The target is a volume per atom of 23.666 Å³ for ZnCd4HgS6 (Cm), with a tolerance of 0.080 Å³. Runs with PBE in VASP 6.6.1 are made at different values of the pressure until it is met. No settings other than 0, 1, 2, 3 and 4 GPa can be run.

Starting at 0 GPa, the calculation returns 25.165 Å³. So far the value is too high. The relevant fact is that pressure lowers the volume per atom. Accordingly, 2 GPa is tried next. Its result is 24.333 Å³. Fitting a straight line through the last two runs suggests about 3.6 GPa. At 4 GPa, the nearest available setting, the value is 23.631 Å³. This lies within the tolerance of the target, and the search ends.